### Screening crystals of two elements by minimum direct gap

This section describes a search over 14 crystals of two elements. The target is a minimum direct gap of 1.169 eV, with a tolerance of 0.200 eV, and each minimum direct gap is computed with r2SCAN+D3(BJ) in VASP, one candidate at a time. Structural relaxation was done beforehand with PBEsol. For every candidate we already know the mean atomic mass, as listed below.

| candidate | structure | mean atomic mass (u) |
|---|---|---|
| Si3P4 | P31c | 30 |
| Li2O | Pn-3m | 10 |
| Cu2O | Pn-3m | 48 |
| Si3N4 | P31c | 20 |
| CO2 | C2 | 15 |
| SiO2 | Fddd | 20 |
| Al2O3 | C2/m | 20 |
| SiO2 | P4_12_12 | 20 |
| CaH2 | Pnma | 14 |
| SiO2 | P4_32_12 | 20 |
| GaAs | wurtzite | 72 |
| AlP | zinc blende | 29 |
| Si3As4 | P31c | 55 |
| SiO2 | P6_222 | 20 |

In crystals of two elements, as earlier results show, the minimum direct gap mostly decreases as the mean atomic mass becomes higher. This served as our guide in the search.

Our first candidate, Cu2O, gives a minimum direct gap of 0.827 eV. The last result falls short, so we go to Si3P4, where the mean atomic mass is lower (30 u). The calculation gives 1.057 eV. Since this crystal meets the target, we stop here.